At which biaxial strain in its plane does the film height of SbAsTe2S (single layer) reach 6.888 Å, within 0.010 Å? We answer this with PBE calculations in VASP. Runs are only possible at the settings 0, +0.8, +1.6 and +3.2 %.

We start at +1.6 % and obtain 6.830 Å. The result lies below the target. To find the direction, a second run at 0 % follows, giving 6.939 Å. From a linear estimate the target lies at about +0.75 %. Running at the nearest setting, +0.8 %, yields 6.884 Å. With this result inside the tolerance, the search is complete.

The table below lists all runs described above, in the order in which they were made.

\begin{tabular}{lr}
\hline
strain (\%) & height (Å) \\
\hline
1.6 & 6.830 \\
0 & 6.939 \\
0.8 & 6.884 \\
\hline
\end{tabular}